## Target minimum direct gap of KNaMgF4 (I4mm): scan over biaxial strain in the (001) plane

This search looked for the biaxial strain in the (001) plane at which KNaMgF4 (I4mm) had a minimum direct gap of 11.013 eV, within 0.010 eV. All runs used mBJ in VASP. The geometries came from an earlier relaxation with PBEsol. Calculations were possible only at -3.6, -2.4, -1.2 and 0 %, so the search was restricted to these settings.

A first run was made at 0 %. It gave 10.812 eV. The first result, obtained at the end of the available range, was too low. Only one direction was left to search, and −1.2 % was tried next. It gave 10.874 eV. A linear estimate from the last two runs put the target at about −3.9 %, so we ran at −3.6 %, the closest setting available. It gave 11.014 eV. That result was close enough to 11.013 eV, so the search stopped after three runs.